Calculations with PBE+D3(BJ), run in Quantum ESPRESSO 7.5, are used here to find which of 9 films with (001) faces has an electron affinity of 1.21 eV, within a tolerance of 0.10 eV, testing one candidate at a time. These calculations start from structures that had already been relaxed, using PBEsol rather than the method applied here.

Previous calculations have established the band gap of every candidate. These values are collected in the following table.

| candidate | crystal structure | film | band gap (eV) |
|---|---|---|---|
| SiO2(001) | rutile | 6.7 Å | 2.462 |
| RbCl(001) | rock salt | 16.3 Å | 4.849 |
| Na2Li3Br5(001) | – | 14 Å, Na at the surface | 4.697 |
| ZnP2(001) | – | 14 Å, P at the surface | 1.508 |
| Li3Cu2Br5(001) | – | 14 Å, Cu at the surface | 0.814 |
| SiGeO4(001) | P-42_1m | 16.7 Å | 1.099 |
| LiBr(001) | – | 14 Å, Li at the surface | 4.983 |
| Zn3SbP5(001) | – | 14 Å, Sb at the surface | 1.266 |
| Li3Ag2Br5(001) | – | 14 Å, Ag at the surface | 1.114 |

Earlier results for films with (001) faces show that those with a larger band gap mostly have a smaller electron affinity. This trend guides the choice among the candidates. For SiO2(001), tried first, the electron affinity is 4.33 eV. The last result lies above the target, which calls for a larger band gap. The candidate RbCl(001), at 4.849 eV, yields 1.18 eV. This result is within the tolerance, and so this crystal is the answer to the search.